# Mg2Zn2Si4P3N5 (P1): adjusting strain along [100] under uniaxial stress to obtain a required minimum direct gap

The minimum direct gap of Mg2Zn2Si4P3N5 (P1) is to be brought to 1.879 eV, within 0.007 eV, by adjusting the strain along [100] under uniaxial stress. All runs use PBE+D4 in CP2K 2026.2. The crystal structures had been relaxed beforehand with PBE. The runs were restricted to -2, -1, 0, +1 and +2 %, and no other settings can be evaluated.

At +1 %, the initial calculation yields 1.985 eV.

This is too high. As a single run does not show which direction to take, a second run is made at −1 %. It gives 1.919 eV.

A linear estimate from the last two results places the target near −2.2 %. At −2 %, the closest setting available, the value is 1.879 eV.

The value is sufficiently close to the target of 1.879 eV, and the search is complete after three runs.

All runs are summarised in the following table in chronological order.

<table>
<tr><th>strain (%)</th><th>minimum direct gap (eV)</th></tr>
<tr><td>1</td><td>1.985</td></tr>
<tr><td>−1</td><td>1.919</td></tr>
<tr><td>−2</td><td>1.879</td></tr>
</table>